## How the transverse strain of SrAg2S2 (I4_1/amd) depends on strain along [110] under uniaxial stress: status of the search

My target is a transverse strain of -0.457 % for SrAg2S2 (I4_1/amd), with a tolerance of 0.060 %. I vary the strain along [110] under uniaxial stress and calculate each setting with HSE06 in the unnamed code. For this question I am limited to the settings -2, -1, +1 and +2 %, and I cannot place runs between them.

My first calculation was at -2 %. The result is 0.580 %. The value so far was too high. Since a crystal that is stretched in one direction usually shrinks across it, I moved to -1 %, on the side this points to, and obtained 0.287 %.

Fitting a line to the last two runs puts the target at about +1.5 %, so I went to +2 % as the nearest setting. It gives -0.559 %. Between -1 % and +2 % the value must pass the target, so I calculated at +1 % next and got -0.283 %. No setting meets the tolerance. The target of -0.457 % lies between the results for +1 % and +2 %, which are neighbours among the available settings, but neither result is close enough. The closer of the two is +2 %, at -0.559 %. A straight line between the two results reaches the target at about +1.6 %.